Which of 10 crystals that contain tin has a mean nearest-neighbour distance of 2.089 Å, within 0.030 Å? To answer this, r2SCAN calculations in VASP 6.6.1 were run for one candidate at a time. Known values of the mean atomic mass for the candidates were as follows.

| candidate | structure | mean atomic mass (u) |
|---|---|---|
| Zr2SnPb3O9 | Amm2 | 71.12 |
| SnO2 | C2/c | 50.24 |
| HfSnO4 | Cc | 60.20 |
| Sn3N4 | I-43d | 58.88 |
| Ag2SnBr6 | Fm-3m | 90.43 |
| Ge4SnPb | P3m1 | 102.74 |
| NbSnPb2O6 | I4/m | 72.20 |
| HgSnTeSe | Pm | 131.47 |
| Si5SnC2 | P-42m | 35.39 |
| SiGe4Sn8Pb3 | P3m1 | 118.12 |

The choice of candidates followed a trend seen in earlier results for crystals that contain tin: where the mean atomic mass was higher, the mean nearest-neighbour distance was mostly larger as well.

For Ag2SnBr6, the first candidate, the result was 2.816 Å. Above target, so the search moved to a lower mean atomic mass: Si5SnC2 (35.39 u) gave 2.075 Å. The match was found here, after two runs.